To find the thickness of a film with (100) faces at which TaAsP (C2/m) had a surface energy of 1.335 J/m², within 0.020 J/m², a series of PBEsol calculations was run in GPAW. Runs were possible at 4, 8, 11.9 and 15.9 Å and at no intermediate or further settings.

The first run, at 15.9 Å, gave 1.835 J/m².
Since the first run was at the limit of the range and gave too high a value, every remaining candidate lay on one side of it. The following run used 11.9 Å and returned 1.819 J/m².
The change had been in the right direction but too small, so 8 Å was tried next and gave 1.628 J/m².
That step moved towards the target without reaching it, and a run further on, at 4 Å, gave 1.343 J/m².
This was within the tolerance, and the search ended there.